This entry records a search among 8 crystals of space group R3m that contain sulfur for one with a formation energy of −0.940 eV/atom, within 0.040 eV/atom. Candidates are calculated one after another with LDA, using VASP. Known values of mean atomic mass for the candidates are as follows.

```
candidate   mean atomic mass (u)
Be3CdSe3S                  51.05
ReSeS                      99.08
Mg3BeHg3S7                 64.87
Mg2SeS                     39.91
MgHgS2                     72.25
HgPbTeS                   141.86
Mg3CdSe3S                  56.79
Hg5Te4S                   154.54
```

Candidates are picked using a trend seen in earlier results for crystals of space group R3m that contain sulfur, where a higher mean atomic mass mostly goes with a higher formation energy.

The first candidate is ReSeS, with a formation energy of −0.304 eV/atom. This is too high, so a crystal with a lower mean atomic mass is tried next: Mg2SeS, whose mean atomic mass is 39.91 u. It gives −1.368 eV/atom. A straight line through the last two results puts the target at a mean atomic mass of about 63.71 u. Of the candidates left, Mg3BeHg3S7 comes nearest (64.87 u), and it gives −0.855 eV/atom. On a linear estimate, the target corresponds to a mean atomic mass near 60.73 u. Among the remaining crystals Mg3CdSe3S is closest, at 56.79 u, and its result is −1.120 eV/atom. Search closed after four runs. On the evidence gathered, the wanted mean atomic mass should lie between 56.79 u and 64.87 u. None of the candidates not yet calculated falls in that window. Of those calculated, Mg3BeHg3S7 came nearest, at −0.855 eV/atom.